This entry records a search for the biaxial strain in the (001) plane that brings the band gap of Si3GeO8 (Cmmm) to 5.74 eV, with a tolerance of 0.03 eV. Each run uses HSE06@PBE in GPAW. All structures used here had previously been relaxed with PBEsol. The settings open to calculation are limited to -1.5, 0, +1.5 and +3 %.

The initial calculation, at 0 %, returns 5.93 eV. The value is above the target. One run alone does not indicate the direction, so a second is made at -1.5 %, giving 6.14 eV. A straight line through the last two runs reaches the target at about +1.4 %. The nearest available setting is +1.5 %, which gives 5.74 eV. As this is within the tolerance around the target, the search ends.